Screening crystals of space group P3m1 for a wanted minimum direct gap

Using GPAW 26.7.0 with RPBE, candidates among 15 crystals of space group P3m1 are calculated one by one until one has a minimum direct gap of 1.30 eV, within 0.10 eV.

Listed here: formation energy for every candidate, taken from earlier calculations.

```
candidate  formation energy (eV/atom)
ScInN2                        −0.6355
HfSiC2                        −0.1006
MgSnTeSe                      −0.5900
Si4GeSn                        0.0966
Al5InSb6                      −0.1801
Zn3TeSeS                      −0.6093
Al5InP6                       −0.5527
Si5Ge                          0.0145
GaAlP2                        −0.5155
ScAlN2                        −1.2587
InAlN2                        −0.3577
MgPbTeSe                      −0.6784
Si5Sn                          0.1091
GaAlN2                        −0.7130
LaYO3                         −3.2602
```

Guide for the choice: in earlier results for crystals of space group P3m1, a higher formation energy mostly comes with a smaller minimum direct gap. The first calculation, for Al5InSb6, gives 0.64 eV. To bring the value up, ScInN2 is chosen (formation energy −0.6355 eV/atom, lower). Result: 1.36 eV. That matches. Search done after two runs.